**Searching films that contain sodium for a given ionisation energy**

Here the task is to find, among 11 films that contain sodium, a crystal whose ionisation energy is 4.735 eV, with a tolerance of 0.100 eV. Each candidate is calculated separately with LDA, running GPAW. Earlier calculations give me the mean nearest-neighbour distance for each candidate, as follows.

```
candidate       crystal structure    film  mean nearest-neighbour distance (Å)
NaNbSeS(11-20)              P-6m2   6.8 Å                                 2.51
NaAlSeS(11-20)                R3m   5.4 Å                                 2.42
NaLuS2(11-20)                R-3m   5.7 Å                                 2.60
NaCNO(11-20)                  R3m   3.5 Å                                 1.44
NaYF4(11-20)                 R-3m   5.7 Å                                 2.16
NaBiF4(11-20)                R-3m   8.0 Å                                 2.21
NaLaO2(11-20)                R-3m   5.4 Å                                 2.30
NaAlSi(100)                P4/nmm   8.1 Å                                 2.66
NaF(001)                rock salt   9.0 Å                                 2.25
Na2S(110)            antifluorite  20.3 Å                                 2.74
Na3Bi(0001)              P6_3/mmc  19.2 Å                                 3.09
```

I rely on a pattern seen earlier for films that contain sodium: those with a larger mean nearest-neighbour distance mostly show a lower ionisation energy.

My first choice is NaAlSi(100), with a result of 3.500 eV. That is too low, so I turn to a crystal with a smaller mean nearest-neighbour distance: NaAlSeS(11-20), at 2.42 Å. It gives 4.755 eV. The crystal I was looking for is NaAlSeS(11-20), with 4.755 eV.